## Finding the pressure that gives MgSnO2 (P4mm) the wanted band gap

At which pressure does the band gap of MgSnO2 (P4mm) reach 2.427 eV, within 0.030 eV? We answer this with calculations using HSE06@PBE in GPAW. Before these calculations, the crystal structures had been relaxed with a different method, PBE+D3(BJ). Only the settings 0, 2, 4 and 6 GPa can be used for the runs, so we have to pick from this list.

Our first run is at 0 GPa. It gives 2.842 eV.

Here is what we know so far: the first run used the end of the range, and its value is too high. The remaining settings all lie on one side of it. Trying 2 GPa next, we get 2.429 eV.

Good, that lies within the tolerance of the target value. The search ends here.